Which of the crystals of four elements has the wanted formation energy

Our goal is a crystal with a formation energy of −1.42 eV/atom, allowing 0.10 eV/atom either way. There are 13 crystals of four elements to choose from, and each calculation, done with PBE in VASP, covers one of them. Each candidate's mean atomic mass is known in advance and listed here.

```
candidate	structure	mean atomic mass (u)
Dy7Er4Mn4Pb9	Cmmm	162
LaYCr2O6	P4/mmm	43
Cd2Sn2TeSe3	Pmmm	103
Sc3Al3In2N8	Pm	35
GaInSn2O6	R3	52
Ti2Cr2AlN3	P6_3mc	34
LaYSc2O6	P-3m1	41
AlGa3Bi2P2	Amm2	90
Ti2PdPtGe4	Pm	86
GeSb2P2I2	R3m	90
AlGaAg2Se4	I-4	79
KAgSiF6	F-43m	32
GePbS2O2	Cmmm	63
```

This trend holds for crystals of four elements in earlier results: a higher mean atomic mass mostly comes with a higher formation energy. It helps us decide which candidate to try.

1. First up is LaYCr2O6, with a result of −2.63 eV/atom.
2. Since the result is too low, Ti2PdPtGe4 comes next. Its mean atomic mass of 86 u is higher. The calculation gives −0.44 eV/atom.
3. The last two results define a straight line that meets the target at a mean atomic mass of around 67 u. The nearest remaining crystal is GePbS2O2 (63 u), which gives −0.46 eV/atom.
4. Since the result exceeds the target, the next candidate has a lower mean atomic mass. This is GaInSn2O6 (52 u), which gives −1.44 eV/atom.

The result is close enough, so the search can stop here with this crystal.